# Determination of the biaxial strain in the (0001) plane that gives In6WO12 (R-3) a prescribed volume per atom

This entry determines the biaxial strain in the (0001) plane at which In6WO12 (R-3) attains a volume per atom of 12.676 Å³, within a tolerance of 0.020 Å³. The calculations use MACE-MPA-0 and were run in MACE. It should be understood that results can be obtained solely at -1.5, -0.75, 0, +0.75 and +1.5 %.

A first calculation at 0 % yields 12.875 Å³. At this stage the result is too high. It is known that stretching a crystal usually gives it more volume, and the search therefore moves to -1.5 %, where the value is 12.670 Å³. This result agrees with the target of 12.676 Å³ within the tolerance, and the search ends after two runs.